Picking out one of the crystals that contain sulfur by its bulk modulus

The task: find, among 12 crystals that contain sulfur, a crystal whose bulk modulus is 116.1 GPa, within 3.0 GPa. Each candidate gets its own PBE calculation in VASP. From earlier calculations, each candidate has the following volume per atom:

```
candidate	structure	volume per atom (Å³)
Mg3ZnTeS3	Amm2	24.744
CaZrS3	R32	24.077
TiPbSO2	P4/mmm	15.719
Mg2TeS	R3m	28.327
ZnCdSeS	R3m	24.813
MgZnCdS3	P3m1	23.052
Si2SeS3	C2	24.228
FeTeS	P2_1/c	17.301
MgS2	R-3m	20.880
Mg3Zn2CdS6	P3m1	22.566
SrMgS2	R-3m	22.519
Hg5Se3S2	I-4m2	29.267
```

Among crystals that contain sulfur, a larger volume per atom mostly goes with a lower bulk modulus, according to earlier results. This guides our next pick. First we calculate CaZrS3, which gives a bulk modulus of 66.3 GPa. We need a higher value, so we choose TiPbSO2, with a smaller volume per atom of 15.719 Å³. Its result is 116.6 GPa. With this crystal the search is complete after two runs, since it is the one we are looking for.